Target: a volume per atom of 43.434 Å³, within 0.900 Å³. Candidates: 13 crystals that contain bismuth. Each is calculated in turn with r2SCAN, using VASP.

Known beforehand is the mean atomic mass of every candidate:

```
candidate    structure  mean atomic mass (u)
In2BiN          P4/nmm                   113
Ge2Bi2S5            Cm                    80
Cs2AgBiI5Br       I4mm                   130
Nb2BiSbO10          Pm                    48
BiSbO4           P-4m2                    66
TiBiO3             R3m                    61
CuBiNF            P3m1                    76
Zn4Bi2O         I4/mmm                    99
NiCu2Ag3Bi2        R3m                   116
GaInBi2          P-4m2                   151
TiAlBi2O6        Fm-3m                    59
Ba2BiAsO6        Fm-3m                    65
LaAl2BiO6        P-3m1                    50
```

Guide: among crystals that contain bismuth, earlier results link a higher mean atomic mass with a larger volume per atom in most cases.

First candidate: Ge2Bi2S5, with 25.426 Å³. Since the value is too low, the next candidate has a higher mean atomic mass: Cs2AgBiI5Br, with 130 u. Result: 43.361 Å³. The search is over: this is the crystal sought. Total: two runs.